To find a crystal among 9 aluminium-doped crystals that contain tin whose substitution energy is 0.607 eV, within 0.070 eV, we run PBE calculations in GPAW for one candidate at a time.

For each candidate the change in volume per atom is already known from earlier calculations. These values are collected below.

\begin{tabular}{lrrr}
\hline
candidate & crystal structure & defect & change in volume (\%) \\
\hline
Si3Ge4Sn & R3m & Al-doped, cell of 32 atoms & 0.343 \\
Si8Ge3Sn & P3m1 & Al-doped, cell of 36 atoms & 0.610 \\
SnSe2 & I4\_1/amd & Al-doped, cell of 24 atoms & -2.882 \\
BeSnAs2 & R3m & Al-doped, cell of 28 atoms & -1.740 \\
HfGeSn2O8 & Immm & Al-doped, cell of 24 atoms & -2.749 \\
Cu2ZnSnS4 & I-4 & Al-doped, cell of 32 atoms & -1.900 \\
SnC7 & P-43m & Al-doped, cell of 32 atoms & -3.183 \\
Si14GeSn & P-42m & Al-doped, cell of 32 atoms & 0.779 \\
GeSn & zinc blende & Al-doped, cell of 32 atoms & -1.379 \\
\hline
\end{tabular}

Earlier results for aluminium-doped crystals that contain tin show that those with a larger change in volume per atom mostly have a higher substitution energy. This guides the choice of the next candidate.

For Al-doped SnC7, the first candidate, the result is -4.047 eV. Being below the target, this points to a larger change in volume per atom, so we try Al-doped Si8Ge3Sn at 0.610 %. It yields 0.314 eV. Since the result is too low, we move to Al-doped Si14GeSn, whose change in volume per atom of 0.779 % is larger. Its result is 0.648 eV. The result agrees with 0.607 eV within the tolerance, so this is the crystal that was sought.